The aim was to identify, among 11 crystals of space group Pmm2 that contain tungsten, a crystal whose formation energy is -0.292 eV/atom to within 0.020 eV/atom, with each candidate calculated in turn by PET-OMAD-S in UPET 0.3.1. Earlier calculations provide the volume per atom for every candidate, as summarized below.

\begin{tabular}{lr}
\hline
candidate & volume per atom (Å³) \\
\hline
WMo & 15.5 \\
NbRe2WP4 & 14.3 \\
Nb2W2Si3Ge & 15.4 \\
Ti2Al5W & 15.3 \\
NbW3Si4 & 14.9 \\
TaWMo2As4 & 16.1 \\
TaWMo2N4 & 10.1 \\
Ta5WN6 & 10.5 \\
TaWMo2P4 & 14.5 \\
PtIrW2 & 14.9 \\
Ti2WMoSi4 & 14.3 \\
\hline
\end{tabular}

Among crystals of space group Pmm2 that contain tungsten, a larger volume per atom has mostly gone with a higher formation energy in earlier results, and the choice of candidates is guided by this. We began with WMo, whose formation energy comes out as -0.003 eV/atom. With the result above the target, we turned to NbRe2WP4, whose volume per atom of 14.3 Å³ is smaller, and found -0.524 eV/atom. Being too low, this led us to a candidate with a larger volume per atom, namely Nb2W2Si3Ge (15.4 Å³), for which the calculation gives -0.243 eV/atom. On a linear estimate from the two most recent results, the target corresponds to a volume per atom near 15.2 Å³. The closest remaining candidate is Ti2Al5W, at 15.3 Å³. Its result is -0.272 eV/atom. As this value agrees with -0.292 eV/atom within the tolerance, this is the crystal sought, and the search ends here.